At which strain along [1-100] under uniaxial stress does the volume per atom of Si2Ge3Sn (P3m1) reach 23.78 Å³, within 0.01 Å³? We answer this with calculations using PET-OMAD-S in UPET 0.3.1. For this question, the set of allowed settings is fixed: 0, +0.8, +1.6 and +2.4 %.

The first setting tried is +0.8 %, which gives 23.60 Å³. The next run uses +1.6 % and gives 23.69 Å³. This choice follows from two facts: the value so far is too low, and stretching a crystal usually gives it more volume. A straight line through the last two runs reaches the target at about +2.40 %. The nearest available setting is +2.4 %, and it gives 23.78 Å³. The value is close enough to the target of 23.78 Å³, so no further run is needed.